### Target density of Os (hcp) and the pressure that yields it

This section determines the pressure that gives Os (hcp) a density of 22.69 g/cm³, within 0.02 g/cm³, from r2SCAN calculations in the unnamed plane-wave code. The available settings are limited to 0, 1.5, 3, 4.5 and 6 GPa.

The first run, at 0 GPa, gives 22.54 g/cm³.

So far the result is too low. From physics, pressure raises the density. This points to 1.5 GPa, and the run gives 22.62 g/cm³.

A straight line through the last two runs reaches the target at about 2.8 GPa. The nearest available setting is 3 GPa, which gives 22.70 g/cm³.

The result meets the target of 22.69 g/cm³ within the tolerance, so the search stops after three runs.